## Selecting from films with (110) faces by ionisation energy

Among 11 films with (110) faces, which one has an ionisation energy of 3.35 eV, within 0.09 eV? To answer this, we calculate the ionisation energy with r2SCAN in VASP, one candidate after another. The table below gives the band gap of each candidate, taken from earlier calculations.

```
candidate,crystal structure,film,band gap (eV)
SnO2(110),rutile,6.8 Å,1.7
CsKF2(110),P4/mmm,5.7 Å,5.1
Ga2SeS(110),Pmn2_1,10.4 Å,1.8
ZrSnS4(110),Imma,10.3 Å,1.4
Mg2Si(110),antifluorite,11.2 Å,0.6
InN(110),zinc blende,8.8 Å,0.6
BSb(110),zinc blende,3.7 Å,1.0
RbBr(110),rock salt,9.9 Å,4.5
Na3Bi(110),Fm-3m,10.8 Å,0.2
SiC(110),zinc blende,"6.2 Å, H-capped",2.9
Cs2YAgF6(110),Fm-3m,10.0 Å,3.0
```

Earlier results for films with (110) faces show a pattern. Those with a larger band gap mostly have a higher ionisation energy. This guides the choice of candidates.

1. First, Ga2SeS(110) is calculated. Its ionisation energy is 5.81 eV.
2. The value is too high. A smaller band gap is called for, so Na3Bi(110) comes next (0.2 eV). The result is 3.32 eV.

The calculation for Na3Bi(110) gives 3.32 eV, which meets the target of 3.35 eV. This required two runs.